The aim is to find the pressure at which the density of Na3SbO3 (I-43m) reaches 4.287 g/cm³, within 0.030 g/cm³. This is determined by calculations with PBEsol in Quantum ESPRESSO 7.5. Runs can be performed at 0, 3, 6 and 9 GPa, and at no other setting.

Starting at 0 GPa, the calculation returns 3.691 g/cm³. It is known that pressure raises the density. As the value was too low, the search moved to 3 GPa, and the result was 3.924 g/cm³. From a straight line through the two latest runs, the target lies at about 7.7 GPa. The nearest setting available is 9 GPa. It gives 4.281 g/cm³. The result agrees with the target of 4.287 g/cm³ within the tolerance, so no further runs were made.